### Finding the biaxial strain in the (0001) plane that gives ZnSiN2 (R-3m) a chosen minimum direct gap

We want to know at which biaxial strain in the (0001) plane the minimum direct gap of ZnSiN2 (R-3m) reaches 3.00 eV, within 0.02 eV. We answer this with PBE calculations in Elk. Runs are available at -3, -2, -1 and 0 % and at no other settings.

A first calculation at 0 % returns 2.73 eV. With the starting setting at the edge of what is available and its result below the target, the search can only proceed in one direction. It moves to -1 %, where the calculation returns 2.86 eV. Fitting a straight line through the last two runs, we expect the target near -2.1 %. The closest setting available is -2 %, and there the result is 3.00 eV. That is within the tolerance, and the search stops here, after three runs in total.